**Locating the thickness of a film with (11-20) faces at which Mg3HgTe3S (P3m1) reaches a target band gap**

We search for the thickness of a film with (11-20) faces at which the band gap of Mg3HgTe3S (P3m1) reaches 1.924 eV within 0.050 eV, using PBEsol calculations in VASP. The available settings are limited to 4.5, 6.7, 8.9 and 11.1 Å.

Our starting point is 11.1 Å, with a result of 1.457 eV.
Because the first run already sits at the end of the available range and its result is too low, the search continues on the one remaining side with 8.9 Å, which yields 1.696 eV.
The value moves toward the target but does not reach it. We go further, to 4.5 Å, and obtain 2.408 eV.
The target lies between the results at 4.5 Å and 8.9 Å, so we next run 6.7 Å, which lies between them. It gives 1.892 eV.
This lies within the tolerance of the target, and the search ends here.